Using r2SCAN+rVV10 in VASP, I calculate the effective hole mass of 10 single layers that contain sulfur one at a time until one reaches 0.550 mₑ within 0.090 mₑ. The crystal structures used here had been relaxed beforehand with PBE+D3(BJ).

From earlier calculations I already have the minimum direct gap for every candidate:

```
candidate	minimum direct gap (eV)
ZrHfS4	1.440
Sn3Se4S2	1.120
PtSnSe3S	1.435
MoS2	1.904
GaInS2	2.541
WS2	2.062
MoSeS	1.783
Ga2InSe2S	2.463
Hf2SeS3	1.223
Sn2Se3S	1.163
```

For single layers that contain sulfur, earlier results link a larger minimum direct gap to a larger effective hole mass in most cases. I pick candidates with this in mind.

The first candidate is ZrHfS4, with an effective hole mass of 0.269 mₑ. Since this falls short, the next candidate should have a larger minimum direct gap. I choose MoSeS, at 1.783 eV, and get 0.639 mₑ. The result lies within the tolerance, so this crystal is the one sought.